### Selection of a crystal with a specified change in volume per atom from sodium-doped crystals

The search concerned 12 sodium-doped crystals. A change in volume per atom of 2.647 %, with a tolerance of 0.090 %, was to be found, and the candidates were calculated one at a time at the PET-MAD-S 1.6 level with UPET.

From earlier calculations, the following values of distance to the site's neighbours are available for the candidates.

```
candidate   crystal structure                                                               defect  mean distance to neighbours (Å)
CaB6                    Pm-3m                                           Na-doped, cell of 28 atoms                            3.033
LiCuO                  I4/mmm                                           Na-doped, cell of 36 atoms                            2.237
SrB6                    Pm-3m                                           Na-doped, cell of 56 atoms                            3.066
ZnCu                     R-3m  Na-doped, +1.5% biaxial strain in the (111) plane, cell of 32 atoms                            2.659
MgHgTe2                   R3m                                           Na-doped, cell of 28 atoms                            2.965
MgZnCd2Se4               Amm2                                           Na-doped, cell of 32 atoms                            2.697
InCuSe2                 I-42d                                           Na-doped, cell of 32 atoms                            2.720
Sr2TiRuO6              P4/mmm                                           Na-doped, cell of 40 atoms                            2.781
Ag5Pb2O6                P-31m                                           Na-doped, cell of 26 atoms                            2.268
Sc4C3                   I-43d                                           Na-doped, cell of 28 atoms                            2.469
Ba2ZrTaO6              P4/mmm                                           Na-doped, cell of 30 atoms                            2.947
SrTiO3       cubic perovskite                                           Na-doped, cell of 40 atoms                            2.787
```

The selection is guided by earlier results for sodium-doped crystals, in which a larger distance to the site's neighbours mostly went with a smaller change in volume per atom.

The first candidate was Na-doped CaB6, for which a change in volume per atom of -0.151 % was obtained. A result below the target was obtained, so Na-doped Ag5Pb2O6 was selected, having a smaller distance to the site's neighbours of 2.268 Å. The calculation gave 0.321 %. Since the last result was too low, a candidate with a smaller distance to the site's neighbours was taken. For Na-doped LiCuO (2.237 Å), 2.591 % was obtained. This crystal is therefore the one that was sought, and the search is ended.